Selecting one of the crystals that contain cadmium by its formation energy

Among 9 crystals that contain cadmium, I searched for one whose formation energy equals −0.668 eV/atom to within 0.020 eV/atom, using PBEsol calculations in VASP, one candidate at a time. Each candidate's mean atomic mass is known in advance, as shown in the table below.

| candidate | mean atomic mass (u) |
|---|---|
| ZnCd2S3 (C2) | 64 |
| LiCdAgSiSe4 (I-4) | 71 |
| LuY2Cd3 (P-3m1) | 115 |
| Cd3WN4 (Pmn2_1) | 72 |
| Cd5PbSe6 (P-3m1) | 104 |
| MgCd3Se2S2 (P3m1) | 73 |
| Cd3Hg3Te3Se2S (Cm) | 126 |
| Ba2Li2Cd3Sn3 (Cm) | 98 |
| ZnCdHg2S4 (Amm2) | 88 |

For crystals that contain cadmium, earlier calculations show that the formation energy mostly rises with the mean atomic mass: a higher mean atomic mass usually comes with a higher formation energy. This guided my choice. Starting with Cd3Hg3Te3Se2S, I obtain −0.281 eV/atom. Because this is too high, I picked ZnCdHg2S4 next, with a lower mean atomic mass (88 u). The calculation yields −0.424 eV/atom. Since the result exceeds the target, the next candidate has a lower mean atomic mass. I took ZnCd2S3 (64 u) and obtained −0.676 eV/atom. With this result, the crystal meets the target value −0.668 eV/atom, and no further candidates were needed.